# Matching a wanted elastic constant C13 within crystals that contain mercury

Among 14 crystals that contain mercury, find one with an elastic constant C13 of 40 GPa (tolerance 2 GPa). Calculations: PET-OMAD-S in UPET 0.3.1, one candidate per run.

Each candidate's mean nearest-neighbour distance, from earlier calculations:

```json
[
  {"candidate": "Zn3Hg3Se5S", "structure": "P3m1", "mean nearest-neighbour distance (Å)": 2.494},
  {"candidate": "CdHgTeS", "structure": "R3m", "mean nearest-neighbour distance (Å)": 2.608},
  {"candidate": "Be2Cd2HgTe5", "structure": "R3m", "mean nearest-neighbour distance (Å)": 2.608},
  {"candidate": "NaAgHgTe2", "structure": "P-4m2", "mean nearest-neighbour distance (Å)": 2.884},
  {"candidate": "Na2HgCl3", "structure": "P-3m1", "mean nearest-neighbour distance (Å)": 2.841},
  {"candidate": "Hg8SeS7", "structure": "P3m1", "mean nearest-neighbour distance (Å)": 2.548},
  {"candidate": "Zn2Hg2SeS3", "structure": "P3m1", "mean nearest-neighbour distance (Å)": 2.417},
  {"candidate": "HgCdSe2", "structure": "R3m", "mean nearest-neighbour distance (Å)": 2.640},
  {"candidate": "Ti4HgPbC2", "structure": "P-6m2", "mean nearest-neighbour distance (Å)": 2.333},
  {"candidate": "CaHg5", "structure": "P6/mmm", "mean nearest-neighbour distance (Å)": 3.031},
  {"candidate": "Hg5Se4S", "structure": "I-4m2", "mean nearest-neighbour distance (Å)": 2.624},
  {"candidate": "HgTe", "structure": "P3_121", "mean nearest-neighbour distance (Å)": 2.741},
  {"candidate": "MgHg2N2", "structure": "P-3m1", "mean nearest-neighbour distance (Å)": 2.300},
  {"candidate": "Zn2HgS3", "structure": "P3m1", "mean nearest-neighbour distance (Å)": 2.349}
]
```

Going by past results for crystals that contain mercury, those with a larger mean nearest-neighbour distance mostly show a lower elastic constant C13, and the candidate is chosen accordingly.

First candidate NaAgHgTe2, result 31 GPa.

As the value fell short of the target, Na2HgCl3, whose mean nearest-neighbour distance is smaller at 2.841 Å, was calculated next and gave 25 GPa.

Na2HgCl3 breaks the rule of thumb and moves away from the target. The mean nearest-neighbour distance isn't everything. As the value fell short of the target, HgCdSe2, whose mean nearest-neighbour distance is smaller at 2.640 Å, was calculated next and gave 36 GPa.

A straight line through the last two results puts the target at a mean nearest-neighbour distance of about 2.567 Å. Closest among those left is Hg8SeS7 (2.548 Å), which gives 42 GPa.

So this one matches 40 GPa, and the search ends here.